The question here is at which biaxial strain in the (001) plane the effective electron mass of La2ScInO6 (P2_1/c) reaches 0.61 mₑ, within 0.01 mₑ. Calculations with vdW-DF-C09 in SIESTA 5.4.2 are used to answer it. Before these calculations, all structures were relaxed with PBEsol. Calculations are available only at the following settings: -2.4, -1.2, 0, +1.2 and +2.4 %.

Starting at 0 %, the result is 0.83 mₑ. This is too high, and from one run alone we cannot tell which way to go. A second run at -2.4 % gives 1.34 mₑ. A straight line through the last two runs reaches the target at about +1.0 %. The nearest available setting is +1.2 %, which gives 0.61 mₑ. With that, the target is met within the tolerance, and the search ends.